**Biaxial strain in the (001) plane as a handle on the mean nearest-neighbour distance of SiGe2Sn (P-4m2)**

The goal is to find the biaxial strain in the (001) plane at which the mean nearest-neighbour distance for SiGe2Sn (P-4m2) comes to 2.528 Å, within 0.002 Å. I ran PBE calculations in ABINIT at several settings. Only -1, 0, +1 and +2 % are available as settings for the runs, so intermediate values can't be checked directly.

The first setting tried is -1 %, which gives 2.506 Å. The current value is too low, and stretching a crystal usually moves its atoms apart. That makes +1 % the sensible next step. It gave 2.528 Å. This one is inside the tolerance, which ends the search.